# Dependence of the basal-plane Drude plasma energy of Re (hcp) on biaxial strain in the (0001) plane

Target: basal-plane Drude plasma energy of Re (hcp) equal to 7.4 eV ± 0.1 eV, varying the biaxial strain in the (0001) plane. Method: PBEsol, run in Quantum ESPRESSO 7.5. Calculations are available only at the following settings: -2.4, -1.2, 0, +1.2 and +2.4 %.

At 0 % the calculation yields 7.1 eV.

The value is below the target. To find which way the setting must move, a second run is made at −2.4 %, which gives 7.7 eV.

The linear estimate based on the last two runs is −1.2 %. At −1.2 %, the nearest setting available, the result is 7.4 eV.

With this result the target of 7.4 eV is reached within the tolerance, and the search stops.

A complete record of the runs, in the order carried out, is given below.

```
strain (%)  basal-plane Drude plasma energy (eV)
0                                            7.1
−2.4                                         7.7
−1.2                                         7.4
```